Which of 10 crystals of space group Pmm2 has a transverse speed of sound of 2.724 km/s, within 0.090 km/s? Candidates are calculated one by one with PET-OMat-S in UPET. Known mean atomic mass for each candidate:

```
candidate   mean atomic mass (u)
BaMg2PbSb                 102.98
TaGaCd2P4                  74.92
Ti2TaVSi4                  55.00
Ti2TaNbSi8                 49.52
Cu2AgRh                    84.47
VMoN2                      43.73
Al4SbAsP2                  45.82
ZnAg2Au                   119.52
MgMnTeSe                   71.45
FeCoNiCu                   59.25
```

The choice follows a trend seen before in crystals of space group Pmm2. A higher mean atomic mass there mostly means a lower transverse speed of sound. Starting point VMoN2, result 5.053 km/s. This is too high, so a crystal with a higher mean atomic mass comes next: BaMg2PbSb, whose mean atomic mass is 102.98 u. It gives 1.677 km/s. Linear estimate: mean atomic mass near 84.60 u. Cu2AgRh, at 84.47 u, is nearest among those left and gives 2.105 km/s. Line through the last two results: mean atomic mass ≈ 57.70 u. Nearest candidate left is FeCoNiCu at 59.25 u. It gives 2.781 km/s. That matches the target of 2.724 km/s, so this crystal is the answer. Search closed after four runs.